The task: find, among 13 crystals that contain gallium, a crystal whose effective hole mass equals 0.13 mₑ to within 0.02 mₑ. GLLB-SC calculations in GPAW 26.7.0 handle one candidate at a time. The structures come from a prior relaxation with PBE.

For each candidate, the table gives the minimum direct gap known from earlier calculations.

\begin{tabular}{lrr}
\hline
candidate & structure & minimum direct gap (eV) \\
\hline
Al3Ga2Sb5 & Cm & 1.24 \\
Ga2CdTe4 & I-4 & 1.76 \\
Ga5InN6 & Cm & 2.08 \\
ZnGa2Se4 & I-4 & 2.40 \\
GaAlN2 & Pmn2\_1 & 4.39 \\
GaPSe4 & I-4 & 3.13 \\
GaN & wurtzite & 2.90 \\
AlGaIn2O6 & R3 & 4.04 \\
AlGa5P6 & Cm & 2.72 \\
Ga8SbP7 & Cm & 0.68 \\
Al5GaN6 & P3m1 & 5.23 \\
AlGa7N8 & Cm & 3.29 \\
GaAlP2 & Pmc2\_1 & 2.58 \\
\hline
\end{tabular}

Among crystals that contain gallium, a larger minimum direct gap mostly goes with a larger effective hole mass, according to earlier results. This guides our choice of candidates.

The search begins with Ga2CdTe4 and obtains 0.26 mₑ. That is too high, so we take a crystal with a smaller minimum direct gap: Al3Ga2Sb5, with 1.24 eV. It gives 0.14 mₑ. That matches the target 0.13 mₑ within the tolerance, and the search stops at this crystal after two runs.